Locating a target value of density of states near the Fermi level among crystals of space group P4/mmm that contain nickel

The aim of this search is to identify, among 12 crystals of space group P4/mmm that contain nickel, one whose density of states near the Fermi level equals 0.57 states/eV per atom to within 0.03 states/eV per atom. Each candidate was calculated individually with FLEUR at the PBE level. Prior to these calculations, the geometries were optimised with PBEsol.

Known values of mean atomic mass for the candidates are collected in the table below.

```
candidate  mean atomic mass (u)
V2GaNiN                      49
Co2NiPt                      93
Co5Ni2Pt3                   100
NiAgIr2                     138
Mn5Co4Ni                     57
Al2CoNi                      43
Zr2NiPt                     109
Fe4Ni3Pt                     74
CoNiSi4                      38
BeNiPt2                     114
Mn2FeNi                      56
Ga2NiPt                      98
```

For crystals of space group P4/mmm that contain nickel, earlier calculations indicate that the density of states near the Fermi level is mostly higher where the mean atomic mass is higher. This relation informed the order in which candidates were examined. The calculation for BeNiPt2, the first candidate, gives 0.87 states/eV per atom. This is too high, so a crystal with a lower mean atomic mass was chosen next: Co2NiPt, with a mean atomic mass of 93 u. It gives 0.99 states/eV per atom. The result for Co2NiPt moved away from the target, contrary to the rule of thumb, so the mean atomic mass is evidently not the only factor. Being above the target, this result points to a lower mean atomic mass. Mn2FeNi, with 56 u, was therefore calculated next and gives 0.95 states/eV per atom. As the result exceeds the target, we turned to CoNiSi4, whose mean atomic mass is lower (38 u). The calculated value is 0.19 states/eV per atom. The last two results, connected by a straight line, point to a mean atomic mass of around 47 u. Of those remaining, V2GaNiN lies nearest at 49 u and yields 0.57 states/eV per atom. This is the crystal sought, identified after five runs.